Which of the crystals of space group I-4m2 meets a mean nearest-neighbour distance target

Aim: among 13 crystals of space group I-4m2, find one with a mean nearest-neighbour distance of 1.9755 Å, within 0.0500 Å. Candidates are calculated one by one with SevenNet-0 in SevenNet 0.13.0. The table gives the known mean atomic mass of each candidate.

```
candidate   mean atomic mass (u)
FeNiB2                        34
LaAgSO                        74
LuTaSiGeO8                    49
TaAl2Ru                       84
Ba2MnReSb4                   125
Zr2SiGeO8                     34
GeBiSbTe4                    131
Al3SbAs2                      59
Li2PdPbO4                     49
LiCuAgS2                      48
Mg2Cd3O5                      47
ZrCoNiSi2                     53
ScTaO4                        48
```

Guide for the search: in crystals of space group I-4m2, earlier results pair a higher mean atomic mass mostly with a larger mean nearest-neighbour distance.

1. The first candidate, LiCuAgS2, gives 2.4811 Å.
2. The result is too high. The next candidate is FeNiB2, with a lower mean atomic mass of 34 u. It gives 1.9576 Å.

That matches the target within tolerance. The search ends with this crystal.